The question is which of 11 films that contain germanium comes within 0.100 eV of an ionisation energy of 4.653 eV. Calculations with r2SCAN in VASP 6.6.1 check one candidate at a time. Each candidate already has a calculated band gap. The values are these:

```
candidate,crystal structure,film,band gap (eV)
GeTe(11-20),R3m,10.4 Å,0.8
GeO2(001),P4_12_12,10.8 Å,2.7
Sc2GeTe4(100),I-4m2,8.8 Å,0.7
SiGe(010),Cm,"7.9 Å, H-capped",1.4
Si2Ge2SnC(11-20),P3m1,3.8 Å,0.8
SiGe2(100),Imma,"4.0 Å, H-capped",2.4
Si2Ge3Sn(100),Pmn2_1,"6.1 Å, H-capped",1.7
GeC5(11-20),P3m1,8.3 Å,0.6
GePb3C2(11-20),P3m1,5.9 Å,0.5
SiGeO4(100),Cmmm,9.1 Å,3.3
CdCu2GeSe4(100),I-42m,14.3 Å,0.8
```

Earlier results on films that contain germanium guide the selection. Where the band gap is larger, the ionisation energy is mostly higher as well.

1. We start with SiGe2(100). Its ionisation energy comes out as 5.092 eV.
2. The value is too high. Next comes Si2Ge3Sn(100), with a smaller band gap of 1.7 eV, and it gives 4.843 eV.
3. A straight line through the last two results puts the target at a band gap of about 1.2 eV. Of the remaining candidates, SiGe(010) comes closest (1.4 eV) and gives 4.709 eV.

This crystal is the one the search looks for, and the search ends after three runs.